Crystals of space group R-3m that contain palladium: screening for a target density of states near the Fermi level

Which of 8 crystals of space group R-3m that contain palladium has a density of states near the Fermi level of 0.476 states/eV per atom, within 0.008 states/eV per atom? We calculate the density of states near the Fermi level one candidate at a time with LDA in VASP 6.6.1. These calculations start from structures that we relax beforehand with PBE. Each candidate comes with a known mean atomic mass, listed below.

| candidate | mean atomic mass (u) |
|---|---|
| In2Pd3Ge | 103.59 |
| Ca2Pd3Ge | 78.67 |
| GaPd3BiS2 | 94.58 |
| Pd3GePb2 | 134.38 |
| ScZn2AuPd4 | 99.80 |
| ZrZn2AuPd4 | 105.58 |
| Pd3GeSn2 | 104.88 |
| Cu3Pd3Sn2 | 93.41 |

Earlier results for crystals of space group R-3m that contain palladium show that those with a higher mean atomic mass mostly have a higher density of states near the Fermi level, and this guides the choice.

Our first calculation, for Pd3GePb2, yields a density of states near the Fermi level of 0.532 states/eV per atom. The last value lies above the target, so the next candidate needs a lower mean atomic mass. We choose ZrZn2AuPd4 (105.58 u), which gives 0.555 states/eV per atom. The result for ZrZn2AuPd4 moves away from the target, against the rule of thumb, so mean atomic mass does not decide everything. We continue the search. To bring the value down, we take Cu3Pd3Sn2, a crystal with a lower mean atomic mass of 93.41 u. The result is 0.341 states/eV per atom. The linear estimate through the last two points is a mean atomic mass of 101.09 u. The nearest candidate still open is ScZn2AuPd4, with 99.80 u. The result is 0.471 states/eV per atom. The result identifies this crystal as the one sought, which completes the search.